## Finding the right share of Ni replaced by Co for a chosen density in AlNi (CsCl type)

At which share of Ni replaced by Co does the density of AlNi (CsCl type) reach 5.91 g/cm³, give or take 0.01 g/cm³? Calculations with PET-OMat-S in UPET can answer that. Only 0, 33.3, 66.7 and 100 % are available as settings for the runs.

A first calculation at 100 % yields 6.16 g/cm³. The opening run sat at one end of the range of settings, and its value was too high. With only one direction left to explore, we move to 66.7 %, which produces 6.05 g/cm³. Drawing a straight line through the last two results puts the target near 24 %. We take 33.3 %, the closest setting on offer, and get 5.98 g/cm³. That step went the right way but not far enough, so the next run is at 0 %, further on. It gives 5.92 g/cm³. That is close enough, and the search ends.